The question was at which biaxial strain in the (001) plane the mean nearest-neighbour distance of Ti2CuAg (P4mm) reaches 2.7098 Å, within 0.0009 Å. I answered it with PET-OMat-S calculations in UPET. For the setting itself, the options are limited to -0.75, 0, +0.75 and +1.5 %.

The first run, at 0 %, gave 2.6968 Å. With the current value too low, and given that stretching a crystal usually moves its atoms apart, the sensible next step was +0.75 %. It produced 2.7025 Å.

From a linear estimate through the last two runs, the target should be at about +1.71 %. At +1.5 %, the nearest available setting, the result was 2.7096 Å. That was close enough, so the search ended after three runs.